# Pressure needed for a chosen lattice parameter c in WMoTe4 (P-6m2)

Which pressure brings the lattice parameter c of WMoTe4 (P-6m2) to 13.75 Å? We accept results within 0.04 Å. Each run is done with CP2K 2026.2 at the rev-vdW-DF2 level. Runs are only possible at 0, 1.5, 3, 4.5 and 6 GPa.

The search begins at 0 GPa, with a result of 14.25 Å.

The last result is too high. The relevant physics is that pressure usually shortens the lattice parameters. 1.5 GPa lies on the side this suggests. Its result is 13.94 Å.

A straight line through the last two points hits the target near 2.4 GPa. Running at 3 GPa, the closest setting, gives 13.75 Å.

At 3 GPa, the result of 13.75 Å is close enough to 13.75 Å. We stop here after three runs.